This part looks for a crystal among 14 crystals that contain arsenic whose Debye temperature is 273.5 K, with a tolerance of 7.0 K. Candidates are calculated one after the other with PBE+D3, using SIESTA 5.4.2. For every candidate, the mean atomic mass is already available, as shown below.

| candidate | mean atomic mass (u) |
|---|---|
| AlGaSbAs (P3m1) | 73.3 |
| ZnGeAs2 (I-42d) | 72.0 |
| Ga4As3P (P-43m) | 66.8 |
| InAs (zinc blende) | 94.9 |
| Ga4AsP3 (P-43m) | 55.8 |
| Ga3SbAs2 (I-4m2) | 80.1 |
| Li4AsH (I4_1/a) | 17.3 |
| AlAs (zinc blende) | 51.0 |
| Al3As2P (Imm2) | 43.6 |
| GaAs (zinc blende) | 72.3 |
| Ga2AsP (P-4m2) | 61.3 |
| K4ZnAsP (R3m) | 46.8 |
| ZnSnAs2 (I-42d) | 83.5 |
| AlInAs2 (P-4m2) | 72.9 |

Among crystals that contain arsenic, the Debye temperature has mostly been found to decrease as the mean atomic mass becomes higher in earlier results, so this helped decide which candidate to try next. The first candidate is Li4AsH, and its Debye temperature comes out as 349.6 K. This is too high, so the next candidate has a higher mean atomic mass: Al3As2P, with 43.6 u. It gives 426.7 K. Here the rule of thumb fails, because the result for Al3As2P moved away from the target. The mean atomic mass alone does not decide the outcome, so the search continues. Since the result is above the target, a crystal with a higher mean atomic mass is chosen next. This is InAs, whose mean atomic mass is 94.9 u, and it gives 231.6 K. The last two results give a straight line. The target lies at a mean atomic mass of about 83.9 u. Of the candidates left, ZnSnAs2 is closest (83.5 u). It gives 273.9 K. With this value inside the tolerance, this crystal is the one that was looked for.